## A wanted volume per atom for WMoN2 (Pmma) by adjusting the biaxial strain in the (010) plane

Sought: the biaxial strain in the (010) plane that brings the volume per atom of WMoN2 (Pmma) to 10.498 Å³, within 0.020 Å³. Each run uses PBE in VASP 6.6.1. Only the settings -1.2, 0, +1.2 and +2.4 % are available for calculation, and no values in between can be run.

The search begins at 0 %, with a result of 10.164 Å³. It is known that stretching a crystal usually gives it more volume. Because the current value is too low, the next run used +1.2 % and obtained 10.321 Å³. A straight line through the last two runs reaches the target at about +2.6 %. The nearest available setting, +2.4 %, gives 10.486 Å³. That result is within the tolerance, and the search stops after three runs.